For CuBiTe2 (R3m), the lattice parameter a should reach 4.34 Å, give or take 0.01 Å. The setting varied is the pressure, and each run uses PBE in GPAW. Runs are available only at the following settings: 0, 1, 2 and 3 GPa.

The first calculation is done at 0 GPa and comes out at 4.47 Å. Going to 2 GPa is the natural next step, because the value is too high and pressure usually shortens the lattice parameters. The run at 2 GPa gives 4.37 Å. A straight line through the last two runs reaches the target at about 2.6 GPa. The nearest available setting is 3 GPa, which gives 4.34 Å. That is within the tolerance of the target, so the search ends after three runs in total.